The aim is to find, among 12 crystals that contain lithium, a crystal whose maximum zone-centre phonon frequency without LO shift is within 20.00 cm⁻¹ of 282.69 cm⁻¹. Each candidate is calculated in turn with r2SCAN+rVV10 in the unnamed code.

Previously calculated volumes per atom of the candidates are given in the table below.

```json
[
  {"candidate": "LiBiBr2Cl2", "structure": "Cmmm", "volume per atom (Å³)": 28.3},
  {"candidate": "Li2ReCl6", "structure": "R-3", "volume per atom (Å³)": 21.1},
  {"candidate": "Li3Pd", "structure": "Cu3Au type", "volume per atom (Å³)": 14.4},
  {"candidate": "Li2ZrWO6", "structure": "P4/m", "volume per atom (Å³)": 11.6},
  {"candidate": "LiAg", "structure": "CsCl type", "volume per atom (Å³)": 15.1},
  {"candidate": "Li2SnN2", "structure": "P-3m1", "volume per atom (Å³)": 9.9},
  {"candidate": "Li2MnCoP2", "structure": "P-4m2", "volume per atom (Å³)": 13.1},
  {"candidate": "LiMg2P2", "structure": "I4/mmm", "volume per atom (Å³)": 19.6},
  {"candidate": "Li2NbBiO6", "structure": "R-3", "volume per atom (Å³)": 11.1},
  {"candidate": "LiH3CO3", "structure": "Pna2_1", "volume per atom (Å³)": 9.2},
  {"candidate": "LiCd2P2", "structure": "I4/mmm", "volume per atom (Å³)": 20.7},
  {"candidate": "Li5BrCl4", "structure": "I4/mmm", "volume per atom (Å³)": 17.2}
]
```

Previous results for crystals that contain lithium link a larger volume per atom mostly to a lower maximum zone-centre phonon frequency without LO shift, and the choice is based on this.

LiH3CO3 comes first and gives 3485.30 cm⁻¹. The value exceeds the target, so LiBiBr2Cl2, with a larger volume per atom of 28.3 Å³, comes next and gives 269.16 cm⁻¹. This is the crystal sought, and the search ends.